GeS2 (I-42d): strain along [001] under uniaxial stress required for a target volume per atom

The task is to find the strain along [001] under uniaxial stress that brings the volume per atom of GeS2 (I-42d) to 23.44 Å³, within 0.01 Å³, with PBEsol calculations in ABINIT. Calculations are available only at -3, -1.5, 0, +1.5 and +3 %.

A first calculation at 0 % gives 23.48 Å³.

The value exceeds the target, and the way to go is not yet known. A run at -3 % gives 23.62 Å³.

A straight line through the last two runs reaches the target at about +0.9 %. The nearest available setting, +1.5 %, gives 23.44 Å³.

The search thus ends after three runs, the target of 23.44 Å³ being met within the tolerance.